Task: find the strain along [1-100] under uniaxial stress at which the volume per atom of Si5SnC6 (P3m1) reaches 11.526 Å³, within 0.010 Å³. Calculations use GFN1-xTB in tblite 0.8.0. No settings other than -3, -2, -1 and 0 % can be run.

A first run at 0 % gives a value of 11.588 Å³.

Status: the value is too high. It is known that stretching a crystal usually gives it more volume. Setting -1 % lies on the side this indicates, and its result is 11.522 Å³. This agrees with the target within tolerance, which ends the search.